## A crystal of the required ionisation energy among films that contain gallium

The exercise asked which of 10 films that contain gallium had an ionisation energy of 6.146 eV, within 0.070 eV. The ionisation energy was calculated with HSE06@PBE in GPAW, one candidate at a time. All crystal structures had been relaxed beforehand with PBE.

The band gap of each candidate was already known from earlier calculations and is listed below.

```json
[
  {"candidate": "Al2GaP2N(100)", "crystal structure": "I-4m2", "film": "7.3 Å", "band gap (eV)": 1.658},
  {"candidate": "AlGa2Sb2As(100)", "crystal structure": "Imm2", "film": "4.3 Å", "band gap (eV)": 1.366},
  {"candidate": "AlGa2SbAs2(100)", "crystal structure": "Imm2", "film": "8.4 Å", "band gap (eV)": 1.318},
  {"candidate": "GaAlN2(100)", "crystal structure": "Pmn2_1", "film": "7.9 Å", "band gap (eV)": 3.365},
  {"candidate": "AlGaTeO6(100)", "crystal structure": "P-42_1m", "film": "4.6 Å", "band gap (eV)": 3.547},
  {"candidate": "AlGa5As6(010)", "crystal structure": "Cm", "film": "18.3 Å", "band gap (eV)": 1.424},
  {"candidate": "Al5GaAs6(10-10)", "crystal structure": "P31m", "film": "6.1 Å", "band gap (eV)": 1.552},
  {"candidate": "GaInS3(010)", "crystal structure": "Cm", "film": "7.7 Å", "band gap (eV)": 2.940},
  {"candidate": "Al2GaInN4(11-20)", "crystal structure": "P3m1", "film": "4.9 Å", "band gap (eV)": 2.079},
  {"candidate": "Ga3AlN4(010)", "crystal structure": "Cm", "film": "8.0 Å", "band gap (eV)": 3.052}
]
```

The choice was guided by earlier results for films that contain gallium: among them, a larger band gap mostly came with a higher ionisation energy. Starting with GaInS3(010), we found an ionisation energy of 7.073 eV. The last value exceeded the target, so Al2GaInN4(11-20), with its smaller band gap of 2.079 eV, was calculated next, giving 6.131 eV. This crystal fell within the tolerance, so the search was complete after two runs.